Ru (hcp): setting density by strain along [11-20] under uniaxial stress

Ru (hcp): the strain along [11-20] under uniaxial stress that gives a density of 12.49 g/cm³ within 0.01 g/cm³ is sought. Each run uses WC in SIESTA. The available settings are -1.5, -0.75, 0, +0.75 and +1.5 %, and no others can be run.

At 0 % the result is 12.45 g/cm³. As stretching a crystal usually lowers its density, a value that is too low calls for a step toward -0.75 %. That run gives 12.50 g/cm³. At -0.75 % the result, 12.50 g/cm³, meets the target of 12.49 g/cm³. For exactly 12.49 g/cm³, interpolation gives about -0.600 %.